For Ni2AsP (C2/m), a volume per atom of 13.13 Å³ is wanted, within 0.03 Å³. The pressure that gives it is found from MACE-MPA-0 calculations in MACE. Available settings: 0, 2, 4, 6 and 8 GPa. No other settings can be run.

The first run is made at 0 GPa. It gives 13.51 Å³. The present value is too high. The side to search is set by a known relation: pressure lowers the volume per atom. Accordingly 2 GPa is used. It yields 13.31 Å³. The last two runs are joined by a straight line. It meets the target at about 3.8 GPa. At 4 GPa, the nearest setting, 13.13 Å³ is found. The target of 13.13 Å³ is met at 4 GPa, with 13.13 Å³. All together, three runs were needed.

A summary of every run is given in the following table, in the order of calculation.

| pressure (GPa) | volume per atom (Å³) |
|---|---|
| 0 | 13.51 |
| 2 | 13.31 |
| 4 | 13.13 |